The question is which of 16 crystals of space group I-4m2 has a band gap of 0.630 eV, within 0.100 eV. The band gap is calculated with LDA in Elk, one candidate at a time. These values rest on structures relaxed with PBEsol.

Each candidate's mean atomic mass is known beforehand and listed here.

```json
[
  {"candidate": "In2BP3", "mean atomic mass (u)": 55.56},
  {"candidate": "AlGa2As3", "mean atomic mass (u)": 65.20},
  {"candidate": "AlGa2Sb3", "mean atomic mass (u)": 88.62},
  {"candidate": "Zn3Te2Se", "mean atomic mass (u)": 88.39},
  {"candidate": "Al2GaP3", "mean atomic mass (u)": 36.10},
  {"candidate": "HgTe", "mean atomic mass (u)": 164.09},
  {"candidate": "ZrHfO4", "mean atomic mass (u)": 55.62},
  {"candidate": "Ti2CO2", "mean atomic mass (u)": 27.95},
  {"candidate": "TiAl2Ag", "mean atomic mass (u)": 52.43},
  {"candidate": "SiPb", "mean atomic mass (u)": 117.64},
  {"candidate": "HfTiO4", "mean atomic mass (u)": 48.39},
  {"candidate": "SiSn", "mean atomic mass (u)": 73.40},
  {"candidate": "In3Sb2As", "mean atomic mass (u)": 110.48},
  {"candidate": "TaSi", "mean atomic mass (u)": 104.52},
  {"candidate": "ZrBN2Cl", "mean atomic mass (u)": 33.10},
  {"candidate": "SiGe", "mean atomic mass (u)": 50.36}
]
```

In earlier results for crystals of space group I-4m2, the band gap was mostly smaller where the mean atomic mass was higher. I took this as the guide for the search. The search begins with HgTe, whose band gap is 0.000 eV. Below the target. SiPb has a lower mean atomic mass, 117.64 u, and gives 0.000 eV. That is too low, so the next candidate has a lower mean atomic mass: AlGa2Sb3, at 88.62 u. It gives 0.220 eV. A linear estimate through the last two results puts the mean atomic mass at about 34.54 u. The nearest remaining crystal, ZrBN2Cl at 33.10 u, gives 2.527 eV. The linear estimate from the last two results is a mean atomic mass of about 78.75 u. The closest remaining candidate is SiSn, at 73.40 u, giving 0.000 eV. The last two results give a linear estimate of about 63.35 u for the mean atomic mass. Among the remaining candidates, AlGa2As3 is nearest at 65.20 u. It gives 0.680 eV. This is the crystal I was looking for, so the search ends here.